The task is to find, among 15 crystals of four elements, a crystal whose minimum direct gap is 2.4 eV to within 0.1 eV. Each candidate is calculated separately using VASP with r2SCAN+rVV10. The crystal structures used here had already been relaxed with PBE+D3(BJ) before I ran these calculations. Here is the mean atomic mass of every candidate, known in advance.

```
candidate     structure  mean atomic mass (u)
GaB3SbN3             Cm                  33.2
ScAl2BN4             Cm                  20.7
WMoSeS3              Cm                  75.8
In8Te2Se3S3        P3m1                  94.2
WMo3Se5S3            Pm                  80.2
W3MoSe4S4          P3m1                  91.0
BiSb3Te2Se4          Pm                 114.5
AgAuICl            Pmm2                 116.8
WMoTe2S2           P3m1                  99.9
NaBH4O4          P2_1/c                  10.2
Sb2As2Te3Se3         Cm                 101.3
PtSn2SeS5          P3m1                  74.6
ZrPtP2Cl2            Pm                  69.9
W2Mo2Se5S3           Pm                  87.6
MoSnTeO8           P3m1                  42.8
```

For crystals of four elements, the minimum direct gap is mostly smaller where the mean atomic mass is higher, according to earlier results. This guided my choice.

The first candidate is GaB3SbN3, with a minimum direct gap of 0.4 eV. The value is below the target. I therefore chose NaBH4O4, with its lower mean atomic mass of 10.2 u, and got 5.6 eV. From a linear estimate over the last two runs, the mean atomic mass should be about 24.4 u. The closest remaining candidate is ScAl2BN4 at 20.7 u, which gives 2.4 eV. I therefore ended the search here, since this is the crystal I set out to find.